We determine, through calculations with PBEsol in the unnamed plane-wave code, the pressure at which the volume per atom of Cs2TeCl6 (Fm-3m) equals 29.457 Å³ within 0.200 Å³. Because the runs could be performed only at 0, 1, 2 and 3 GPa, the search for the wanted value is restricted to these settings.

Starting at 0 GPa, the calculation returns 31.608 Å³. The value so far was too high. Because pressure lowers the volume per atom, the next run used 2 GPa, which gave 28.035 Å³. Following a linear estimate of about 1.2 GPa from the last two runs, we take the closest available setting, 1 GPa, which gives 29.427 Å³. The value is therefore acceptable, and the search concludes after three runs in total.